### Share of In replaced by Al as a handle on the density of GaInP2 (Cm)

The goal is a density of 4.5 g/cm³, within 0.1 g/cm³, for GaInP2 (Cm). The setting to adjust is the share of In replaced by Al, and each run uses PET-MAD-S 1.6 in UPET. You may choose from 0, 33.3, 66.7 and 100 %, and no other settings are possible.

The first run, at 33.3 %, gives 4.1 g/cm³. The value is too low. One run alone does not tell the direction, so we try 0 % next and get 4.5 g/cm³. With this, the result is within the tolerance and we stop after two runs.